The aim is to find the biaxial strain in the (0001) plane at which the lattice thermal conductivity at 300 K of SiC (wurtzite) reaches 548.7 W/(m K), within 9.0 W/(m K). This is determined by a series of PBEsol calculations in GPAW. Within this study, a crystal can be evaluated at -0.8, 0, +0.8 and +1.6 % only.

At 0 %, the initial calculation yields 484.6 W/(m K).

This is below the target, and a single run does not show in which direction to move. A second run is therefore made at +1.6 %, giving 373.7 W/(m K).

The last two results, joined by a straight line, point to about -0.92 %. Calculation at the nearest available setting, -0.8 %, returns 543.9 W/(m K).

This agrees with the target of 548.7 W/(m K) within the tolerance, and the search ends after three runs.